# Tuning of the band gap of GaInO3 (R32) by biaxial strain in the (10-10) plane

At which biaxial strain in the (10-10) plane does the band gap of GaInO3 (R32) come to 1.491 eV, within 0.005 eV? This is answered by PBE calculations carried out in VASP. Calculations can be carried out only at -2.25, -1.5, -0.75 and 0 %.

The first run, at 0 %, gives 1.384 eV. The opening run at the outermost setting gave too low a value. The search was accordingly continued on the only side left, with -1.5 %, for which 1.456 eV was obtained.

A straight line through the last two runs reaches the target at about -2.23 %. The nearest available setting is -2.25 %, which gives 1.489 eV. This result lies within the tolerance of the target value, so no further runs were made.